Which of 16 crystals that contain selenium has a band gap of 1.31 eV, within 0.07 eV? The band gap is calculated for one candidate at a time with PBE in GPAW 26.7.0. All structures were taken after a relaxation with r2SCAN.

The table below gives the known mean atomic mass of every candidate.

```
candidate             mean atomic mass (u)
CdPb3Se4 (C2/m)                        131
Hg4Te2SeS (P4/mmm)                     146
MgPbSe2 (P6_3mc)                        97
Be4Se3S (P-43m)                         38
Cs3AuSe (P6_3/mmc)                     135
Bi2Se3 (Pnma)                          131
MgZn2CdTe2Se2 (Cmm2)                    85
SnPb5Se6 (C2/m)                        136
Zn3Se2S (Cmc2_1)                        64
Ga2Se3 (Pnma)                           75
Zn6Se5S (Cm)                            68
GeSnSeS (R3m)                           76
Hg3TeSe2 (P6_3mc)                      148
ZrSe2 (P2_1/c)                          83
Pb2SeS (P4/nmm)                        131
PbSe2 (rutile)                         122
```

Among crystals that contain selenium, a higher mean atomic mass has mostly gone with a smaller band gap in earlier results, and the search uses this.

The calculation for GeSnSeS, the first candidate, gives 0.36 eV. The last value is too low. A lower mean atomic mass points to Be4Se3S, at 38 u, which gives 2.59 eV. The last two results, joined by a straight line, reach the target at a mean atomic mass of about 60 u. Next comes Zn3Se2S, the closest left at 64 u, which gives 1.62 eV. Based on a straight line through the last two values, the target lies at a mean atomic mass of approximately 72 u. The closest candidate not yet calculated is Ga2Se3, at 75 u, and its result is 1.32 eV. The search stops here, since this crystal meets the requirement. It took four runs.